## Selecting from crystals that contain platinum by band gap

The question is which of 10 crystals that contain platinum reaches a band gap of 0.881 eV, with a tolerance of 0.040 eV. Candidates are calculated individually with LDA in GPAW with local orbitals. All structures had previously been relaxed with r2SCAN+D3(BJ).

For each candidate, the mean atomic mass is available in advance:

| candidate | structure | mean atomic mass (u) |
|---|---|---|
| Pt2Se3S | P-3m1 | 109.9 |
| Pt3SnS8 | P-3m1 | 80.0 |
| PtSnS4 | P2/m | 73.7 |
| PtSn3S8 | P-3m1 | 67.3 |
| Pt2SeS3 | P-3m1 | 94.2 |
| PtSnS4 | P3m1 | 73.7 |
| TiPtTe4 | P2/m | 125.6 |
| TaPtSe4 | P2/m | 115.3 |
| HfPtSe2S2 | Pm | 99.3 |
| Pt2TeSe3 | P2/m | 125.8 |

The candidates are crystals that contain platinum. For such crystals that contain platinum, earlier results link a higher mean atomic mass with a smaller band gap in most cases. The choice relies on this link.

The search starts with PtSn3S8, which gives 1.292 eV.

Above target. Next is Pt3SnS8, chosen for its higher mean atomic mass (80.0 u), with the result 0.732 eV.

Below target. Next is PtSnS4 (P2/m), chosen for its lower mean atomic mass (73.7 u), with the result 0.894 eV.

The result matches the target of 0.881 eV within the tolerance, so this crystal is the one sought.